Search among films that contain oxygen for a chosen ionisation energy

This entry searches 15 films that contain oxygen for an ionisation energy of 5.915 eV, within 0.100 eV. Each candidate is calculated in turn with LDA in the unnamed code.

For each candidate, the mean nearest-neighbour distance is known from earlier calculations. The values follow.

| candidate | crystal structure | film | mean nearest-neighbour distance (Å) |
|---|---|---|---|
| NaNbO3(11-20) | R3c | 10.8 Å | 1.9501 |
| Mg2ZnCdO4(11-20) | P3m1 | 4.9 Å | 1.9154 |
| LiNbO2(11-20) | P6_3/mmc | 7.2 Å | 1.9602 |
| MnO2(100) | Pnma | 4.5 Å | 1.7833 |
| TiO2(001) | rutile | 8.8 Å | 1.7902 |
| Li2SiO3(110) | Cmc2_1 | 4.6 Å | 1.6555 |
| Sr2HfSnO6(100) | I4/m | 11.3 Å | 2.0959 |
| SiGeN2O(100) | P2_1 | 9.5 Å | 1.6694 |
| La2YScO6(010) | Cm | 5.6 Å | 2.1281 |
| SnSiO4(010) | Cmmm | 12.7 Å | 1.8314 |
| CdO(10-10) | wurtzite | 15.5 Å | 2.1202 |
| La3LuO6(010) | Cm | 3.8 Å | 2.1772 |
| CaMoO4(001) | I4_1/a | 11.1 Å | 1.8598 |
| SiO2(001) | rutile | 4.0 Å | 1.6471 |
| MgSiO3(11-20) | R-3 | 4.7 Å | 1.7473 |

Among films that contain oxygen, those with a larger mean nearest-neighbour distance mostly have a lower ionisation energy. The search uses this as a guide.

The first candidate is MgSiO3(11-20). Its ionisation energy comes out at 6.946 eV.

This is too high. A crystal with a larger mean nearest-neighbour distance is next: Mg2ZnCdO4(11-20), with 1.9154 Å. It gives 5.931 eV.

The crystal meets the target. No further candidates are needed.